This section seeks, among 15 crystals that contain magnesium, one whose minimum direct gap is 1.61 eV within 0.20 eV. Each candidate is calculated in turn with PBE in VASP 6.6.1. For each candidate, the formation energy is already known from earlier calculations and is given in the following table.

| candidate | formation energy (eV/atom) |
|---|---|
| Mg2ZrSiO6 (R3) | -2.872 |
| MgZn4SeS4 (R3m) | -0.870 |
| Mg3B2S6 (Pnnm) | -0.932 |
| MgZn3F8 (Immm) | -2.608 |
| MgCO3 (Pnma) | -2.037 |
| Ba3MgP2O (P4/mmm) | -1.257 |
| Mg5ZnS6 (R3) | -1.317 |
| CsRbMg2Cl6 (P-6m2) | -1.976 |
| MgF2 (rutile) | -3.549 |
| Mg5Te4S (I4/mmm) | -0.887 |
| Sr2Li2Mg2O5 (P-3m1) | -2.347 |
| MgZn6Se7 (R3m) | -0.780 |
| Mg2Cd3Te4Se (R3m) | -0.659 |
| Mg2SnS3 (Immm) | -1.010 |
| MgHgF4 (Cmmm) | -2.421 |

For crystals that contain magnesium, earlier results indicate that a higher formation energy usually comes with a smaller minimum direct gap. The search uses this as a guide. First, Sr2Li2Mg2O5 is calculated, giving a minimum direct gap of 3.63 eV. To bring the value down, the next candidate is Mg5ZnS6, whose formation energy is higher at -1.317 eV/atom. The result is 3.09 eV. Next comes Mg2Cd3Te4Se, chosen for its higher formation energy of -0.659 eV/atom because the last result was too high, and it yields 0.61 eV. From a straight line through the last two points, a formation energy of about -0.924 eV/atom should meet the target. The nearest candidate left is Mg3B2S6, at -0.932 eV/atom, giving 1.98 eV. Linear estimation from the last two results gives a formation energy of about -0.858 eV/atom. Of the remaining crystals, MgZn4SeS4, at -0.870 eV/atom, lies nearest, and it yields 1.71 eV. With this result inside the tolerance, the search among crystals ends after five runs.